A prescribed entropy at 298 K for Cu (fcc) and the pressure required to reach it

For Cu (fcc), the pressure is sought at which the entropy at 298 K amounts to 31.38 J/(K·mol of atoms), with a tolerance of 0.09 J/(K·mol of atoms). Calculations with PET-OMAD-S in UPET 0.3.1 serve to find it. The settings open to calculation are restricted to 0, 1.5, 3, 4.5 and 6 GPa.

The search is begun at 4.5 GPa, where 30.41 J/(K·mol of atoms) is obtained.

This value is too low. Since a single run does not show in which direction to proceed, a second run is made at 1.5 GPa. It gives 31.35 J/(K·mol of atoms).

Since this falls within the tolerance, the search is complete, two runs having been made.